We seek the thickness of a film with (11-20) faces at which the electron affinity of Zn4SeS3 (P3m1) reaches 3.378 eV within 0.020 eV, using calculations with revPBE in GPAW 26.7.0. All crystal structures were relaxed beforehand with PBEsol. The accessible settings are limited to 3.8, 5.7, 7.7 and 9.6 Å.

A first run at 7.7 Å gives 3.330 eV. This falls short of the target, and a single point does not show which way to move. A run at 3.8 Å gives 2.690 eV. Wrong direction, so we turn to 9.6 Å, on the other side, which gives 3.381 eV. The target of 3.378 eV is thus met within tolerance, after three runs.